The mean nearest-neighbour distance of SrCaTi2O6 (Amm2) as a function of biaxial strain in the (001) plane

At which biaxial strain in the (001) plane does the mean nearest-neighbour distance of SrCaTi2O6 (Amm2) reach 1.9804 Å, within 0.0010 Å? Calculations with PBEsol in the unnamed plane-wave code are used to answer this. Calculations are available at -3, -2, -1 and 0 % and at no other settings.

We begin at −1 %, where the calculation yields 1.9978 Å. It is known that stretching a crystal usually moves its atoms apart. Given a value that is too high, the search turns to −3 %, where the result is 1.9804 Å. This lies within the tolerance of the target, and the search ends after two runs.